The question here is what biaxial strain in the (0001) plane brings the density of GaBPN (P-6m2) to 3.36 g/cm³, to within 0.01 g/cm³. Calculations with PET-OMat-S+D3(BJ) in UPET answer it. For this check, the available settings are -1, -0.5, 0, +0.5 and +1 %, so the answer has to come from one of those.

Run 1 at −1 % comes out at 3.41 g/cm³.

The value so far is too high. Since stretching a crystal usually lowers its density, the next run goes to 0 %, which gives 3.31 g/cm³.

A straight line through the last two runs reaches the target at about −0.50 %. The nearest available setting is −0.5 %, which gives 3.36 g/cm³.

That is within the tolerance, so the search stops here.